For Bi2TeSe (P3m1), the biaxial strain in the (0001) plane is changed until the volume per atom comes to 31.38 Å³, within 0.04 Å³. Method: PBE+D3(BJ). Program: GPAW. Runs are available only at -1, 0, +1 and +2 %.

Run 1 at 0 % gives 31.11 Å³.

So far the value is too low. The search moves to +1 % because stretching a crystal usually gives it more volume. Result: 31.37 Å³. This meets the target of 31.38 Å³. No further runs.